**Tuning the uniaxial stress of Hg5Se4S (R3m) through the strain along [0001] under uniaxial stress**

Aim: find the strain along [0001] under uniaxial stress at which Hg5Se4S (R3m) has a uniaxial stress of 0.6 GPa, within 0.1 GPa, using r2SCAN in VASP. Runs are possible only at -2, -1, +1 and +2 %.

The search starts at -1 %, which gives -0.6 GPa.

The value so far is too low. Since more stretching needs more tensile stress, the next run uses +1 %, which gives 0.6 GPa. The result is within tolerance, which ends the search after two runs.